Search among 14 crystals that contain sodium for one with a mean nearest-neighbour distance of 2.973 Å, with a tolerance of 0.050 Å. The mean nearest-neighbour distance of each candidate is calculated in turn, with PBEsol in VASP. Already available for every candidate is the mean atomic mass, listed here.

```
candidate,structure,mean atomic mass (u)
Na4CrSO8,Amm2,22
Na2MgC2O6,R-3,17
KNaI2,P4/mmm,79
NaMg14Ta,P-6m2,34
Na2Au,I4/mcm,81
NaSc2FeO6,R-3,26
Na2MgSe2,Ibam,46
NaLaTaRuO6,F-43m,54
Na2LiY3S6,C2/m,43
Na2MgCl4,Pbam,30
Na3LiScNbN4,Pm,27
NaLaAu4O8,I-4,77
NaNbNCl,P-6m2,41
KNa2BiF6,Fm-3m,41
```

For crystals that contain sodium, past results show a higher mean atomic mass usually together with a larger mean nearest-neighbour distance. Candidates are picked accordingly.

For NaNbNCl, the first candidate, the calculated mean nearest-neighbour distance is 2.387 Å. The result lies below the target, so the search moves to a higher mean atomic mass. NaLaTaRuO6, at 54 u, gives 2.125 Å. Against expectation, NaLaTaRuO6 lands further from the target. Clearly mean atomic mass is not the only factor, and the search continues. With the value too low, Na2Au comes next for its higher mean atomic mass of 81 u, and it gives 2.947 Å. Found it. This crystal meets the tolerance after three runs.